The runs below search for the biaxial strain in the (001) plane that gives Ta2AsP (Imm2) a mean nearest-neighbour distance of 2.540 Å, allowing 0.001 Å either way. They were done with PBE in VASP. The settings covered by the runs are -2.25, -1.5, -0.75 and 0 %. No other settings can be checked with this data.

A first run is made at 0 %. It gives 2.560 Å. So far the value is too high. It is known that stretching a crystal usually moves its atoms apart. This points to -1.5 % as the next setting, and the run there gives 2.546 Å.

The last two runs define a straight line that meets the target at about -2.14 %. The nearest setting available is -2.25 %, where the calculation gives 2.539 Å. The result is within the tolerance, so the search stops here.